Selection of crystals of space group C2/m by minimum direct gap

Among 10 crystals of space group C2/m, one with a minimum direct gap of 0.465 eV, within 0.100 eV, was sought. Each candidate was calculated in turn with PBE in Quantum ESPRESSO 7.5.

The formation energy of each candidate was known from earlier calculations and is listed below.

```
candidate	formation energy (eV/atom)
Ba2LaNbO6	-3.020
Ge6Te3Se2S	-0.125
Li2AgBr3	-1.197
LiNbO3	-2.550
Ta2O5	-2.751
CdPb5Te6	-0.385
Ca4AsPI2	-1.478
NaCu7O4	-0.516
YInN2	-0.688
Cu7AuO4	-0.333
```

Earlier results for crystals of space group C2/m showed that those with a higher formation energy mostly had a smaller minimum direct gap. This guided the choice of candidates.

The first calculation, for Ge6Te3Se2S, gave a minimum direct gap of 0.250 eV.

Being too low, this pointed to a crystal with a lower formation energy. The choice was Cu7AuO4, with −0.333 eV/atom, and it gave 0.397 eV.

With this, the crystal matching 0.465 eV had been found, after two runs.